For In6Se7 (P2_1/m), the biaxial strain in the (100) plane is sought at which the mean nearest-neighbour distance equals 2.7115 Å, within 0.0005 Å. Calculations with PBEsol, carried out in VASP, provide the answer. Only the settings -2.25, -1.5, -0.75 and 0 % are accessible to calculation.

The initial run is made at 0 %. It gives 2.7210 Å. At this stage the result is too high. It is known that stretching a crystal usually moves its atoms apart, and the search therefore moves to -0.75 %, where the value is 2.7180 Å. Drawing a straight line through the two most recent results, one expects the target at roughly -2.37 %. At -2.25 %, the nearest setting to this, the value is 2.7114 Å. This result agrees with the target of 2.7115 Å within the tolerance, and the search ends after three runs.